**Identifying a candidate with the required minimum direct gap among crystals of three elements**

Using SIESTA 5.4.2 with revPBE+D3(BJ), the minimum direct gap is calculated for candidates from 8 crystals of three elements, one at a time, until one reaches 2.969 eV within 0.100 eV. Each structure had already been relaxed with PBEsol, and these calculations were performed on the resulting geometries. The search is guided by the mean atomic mass, which is already known for all candidates:

```
candidate,mean atomic mass (u)
AlB2N3 (P3m1),15.1
LaGaO3 (R-3c),51.3
InAlN2 (R3m),42.5
Si3SnC4 (Amm2),31.4
Li2Zn3Te4 (P-43m),80.0
SiGeO4 (P2_1),27.5
Si3GeC4 (Amm2),25.6
In5SbP4 (I-4m2),82.0
```

Previous results show a tendency, within crystals of three elements, for a higher mean atomic mass to go with a smaller minimum direct gap. This informs the order in which candidates are examined.

1. A first calculation, for AlB2N3, returns 4.209 eV.
2. With the value above the target, a candidate with a higher mean atomic mass is needed, and Si3SnC4 (31.4 u) gives 1.310 eV.
3. Linear estimate from the last two results: mean atomic mass about 22.1 u. Closest remaining candidate: Si3GeC4, at 25.6 u. Result: 1.511 eV.

On the basis of the search rule and the values obtained, the required mean atomic mass lies between 15.1 u and 25.6 u. None of the candidates not yet calculated has a mean atomic mass in this interval, and the search therefore stops here. The nearest value obtained was 4.209 eV, for AlB2N3.